Which strain along [010] under uniaxial stress gives Ti2NbVO8 (Pmmm) a volume per atom of 10.360 Å³? We accept any result within 0.010 Å³. To find out, we run PBEsol calculations in VASP. Only the following settings can be chosen for a run: -3, -2, -1 and 0 %.

The first run is at −1 %. It gives 10.508 Å³.

The current value is too high. Here the physics helps, since stretching a crystal usually gives it more volume. The next setting is therefore −3 %. It gives 10.364 Å³. That is what we wanted. The target of 10.360 Å³ is reached within the tolerance, and the search ends after two runs.